Which biaxial strain in the (001) plane gives the wanted band gap for SiO2 (rutile)

The band gap of SiO2 (rutile) should come to 5.363 eV, within 0.020 eV. The question is which biaxial strain in the (001) plane achieves this. Runs with LDA in SIESTA are used to find out. The search is limited to 0, +0.8, +1.6 and +2.4 %. Runs cannot be made at any other setting.

The first run is at 0 %. It gives 5.637 eV. No setting lies past the one used first. That first value was too high. The search can therefore move in one direction only. It moves to +0.8 %, which gives 5.491 eV.

A straight line through the last two runs reaches the target at about +1.50 %. The nearest available setting is +1.6 %. It gives 5.351 eV. The target is met at +1.6 %, with 5.351 eV. In all, three runs were made.